We want to find the share of Pt replaced by Au at which the distance to the site's neighbours of TiPt8 (I4/mmm) comes to 2.8012 Å, to within 0.0010 Å, using HSE06 calculations in the unnamed code. The setup allows runs at 0, 4.17, 6.25 and 12.5 % only, and nothing in between.

At 6.25 %, the starting point, the result is 2.8119 Å.

This is too high. A single run says nothing about which way the value moves, so we tried 4.17 % as well and got 2.8016 Å.

This lies close enough to the target value of 2.8012 Å, so no further runs are needed.